Here we want to know what biaxial strain in the (100) plane brings the minimum direct gap of CaCdF4 (P4/mmm) to 4.49 eV, within a tolerance of 0.01 eV. Each step is a calculation with MS2 using VASP. The structures used here were relaxed beforehand with a different method, PBE. You cannot pick any value you like here. Runs are possible at -1.6, -0.8, 0, +0.8 and +1.6 %, and at no other settings.

To begin, a run at -0.8 % yields 4.55 eV. That is too high. With only one run, we do not yet know which way to go, so a second run is made at +0.8 %. It gives 4.49 eV. That is within the tolerance of the target, so the search is finished.